**A prescribed volume per atom for InAgO2 (R-3m) and the share of In replaced by Bi required to reach it**

The share of In replaced by Bi at which the volume per atom of InAgO2 (R-3m) attains 18.11 Å³, to within 0.20 Å³, is to be determined. For this purpose, calculations are carried out with PBEsol using the unnamed plane-wave code. The settings open to calculation are restricted to 0, 33.3, 66.7 and 100 %.

The starting point is 66.7 %, for which 16.87 Å³ is found. This falls short of the target, but one run alone does not reveal how the value responds to the setting. A second run at 33.3 % gives 15.69 Å³. This step proved to be in the wrong direction. The next calculation, on the opposite side at 100 %, gives 18.14 Å³. This value lies within the tolerance of the target, so the search is concluded after three runs. Interpolated between the runs, the setting for exactly 18.11 Å³ is about 99.2 %.